**Searching crystals that contain bismuth for a chosen mean nearest-neighbour distance**

Which of 9 crystals that contain bismuth had a mean nearest-neighbour distance of 2.804 Å, within 0.040 Å? The mean nearest-neighbour distance was calculated for one candidate at a time with PET-OMat-S in UPET.

Before the search, the mean atomic mass was on hand for all candidates:

| candidate | structure | mean atomic mass (u) |
|---|---|---|
| CdNiBi8 | C222 | 184.29 |
| ScAlBi2 | R3m | 122.47 |
| In2Bi3Sb | P-6m2 | 163.06 |
| BiSb | CsCl type | 165.37 |
| PdBi2 | C2/m | 174.79 |
| Ni3Bi3S8 | R-3m | 75.68 |
| Bi3SbTe5Se | Cm | 146.57 |
| TiAlBi2O6 | P4/mmm | 58.88 |
| Bi3Sb | Pm | 187.17 |

Earlier results for crystals that contain bismuth showed that those with a higher mean atomic mass mostly had a larger mean nearest-neighbour distance, and this guided the choice. First came Ni3Bi3S8, and its mean nearest-neighbour distance turned out to be 2.356 Å. The result fell short, so a crystal with a higher mean atomic mass came next. ScAlBi2, at 122.47 u, gave 2.821 Å. This was the crystal in question, since its value lay within the tolerance of the target.